Search among crystals of space group P3m1 for a specified minimum direct gap

Among 11 crystals of space group P3m1, a crystal with a minimum direct gap of 0.8 eV (tolerance 0.1 eV) is sought. Candidates are calculated one after the other with GLLB-SC using GPAW 26.7.0. All crystal structures had first been relaxed with HSE06 before the values were calculated. The candidates are listed below together with their known mean atomic mass.

```
candidate  mean atomic mass (u)
MgSnPbSe3                  97.9
SiGe                       50.4
ZnBePbSe3                  86.4
ZnHgPbSe3                 118.3
AlAgS2                     49.7
GaInP2                     61.6
SiC                        20.0
AlInAs2                    72.9
ScBN2                      20.9
ZnCdPbSe3                 103.7
GaBN2                      27.1
```

Among crystals of space group P3m1, those with a higher mean atomic mass have mostly been found to have a smaller minimum direct gap. The choice is guided accordingly.

1. The first crystal calculated is SiC, with a minimum direct gap of 4.1 eV.
2. The value exceeds the target. Next, MgSnPbSe3 is chosen for its higher mean atomic mass (97.9 u), and 0.8 eV is obtained.

The target, 0.8 eV, is met by this crystal, which is therefore the one sought.